Goal: among 12 crystals of space group Cmmm, one with an effective electron mass of 0.15 mₑ, within 0.03 mₑ. The effective electron mass is calculated per candidate with PBEsol in Quantum ESPRESSO 7.5.

The table below lists the minimum direct gap of each candidate from earlier calculations.

| candidate | minimum direct gap (eV) |
|---|---|
| HfGe2SnO8 | 1.79 |
| MgZnF4 | 4.89 |
| GeTeO4 | 1.66 |
| Ba2CaTi3O9 | 1.95 |
| SiGe2PbO8 | 0.70 |
| Mg3CdF8 | 5.22 |
| Na2YSe2F | 1.52 |
| TlBiCl4 | 1.56 |
| Ca3Ti2SnO9 | 2.76 |
| YInN2 | 0.99 |
| Ba3Zr2HfO9 | 3.48 |
| ZrGe2SnO8 | 1.80 |

Among crystals of space group Cmmm, a larger minimum direct gap has mostly gone with a larger effective electron mass in earlier results. The search uses this to choose candidates.

1. For Mg3CdF8, the first candidate, the calculation gives 0.56 mₑ.
2. We need a lower value and therefore a smaller minimum direct gap. The next candidate, Ba3Zr2HfO9 (3.48 eV), yields 0.49 mₑ.
3. The value is too high. ZrGe2SnO8, with a smaller minimum direct gap of 1.80 eV, comes next and gives 0.31 mₑ.
4. This is too high, so the next candidate has a smaller minimum direct gap: YInN2, with 0.99 eV. It gives 0.14 mₑ.

This crystal meets the target of 0.15 mₑ, and the search stops here.